For La2ScAlO6 (C2/m), the biaxial strain in the (100) plane is adjusted until the minimum direct gap comes to 4.71 eV, within 0.02 eV. The minimum direct gap is calculated with r2SCAN in VASP 6.6.1. Runs are available only at -1.5, 0, +1.5 and +3 %.

The first setting is 0 %. It gives 4.58 eV.
This is below the target. A second run at +3 % is needed to see the trend. It gives 4.28 eV.
A straight line through the last two results meets the target near -1.3 %. The run at -1.5 % gives 4.72 eV.
The search finished after three runs. The last result is within the tolerance.